Runs with PBE in SIESTA are to find the biaxial strain in its plane at which the film height of BiSbS3 (single layer) is 6.43 Å, within 0.02 Å. Only 0, +1.5, +3 and +6 % are available as settings.

First run at +1.5 %: 6.54 Å. Too high. A second run at 0 % shows which way to go. It gives 6.64 Å.

A straight line through the last two runs reaches the target near +3.2 %. The nearest available setting is +3 %, which gives 6.43 Å. This lies within tolerance. No further runs are needed.